### Adjusting the biaxial strain in the (001) plane to reach a required density of GeO2 (rutile)

The aim is to find the biaxial strain in the (001) plane that brings the density of GeO2 (rutile) to 5.805 g/cm³, with a tolerance of 0.006 g/cm³. Runs were done with PBE in Quantum ESPRESSO 7.5. The available settings are limited to 0, +0.5, +1 and +1.5 %.

The first run, at 0 %, gives 5.933 g/cm³. The value so far is too high. Since stretching a crystal usually lowers its density, the next run uses +1 %, which gives 5.847 g/cm³. A straight line through the last two runs reaches the target at about +1.49 %. The nearest available setting is +1.5 %, which gives 5.806 g/cm³. The target of 5.805 g/cm³ is thus met within tolerance, and the search stops here.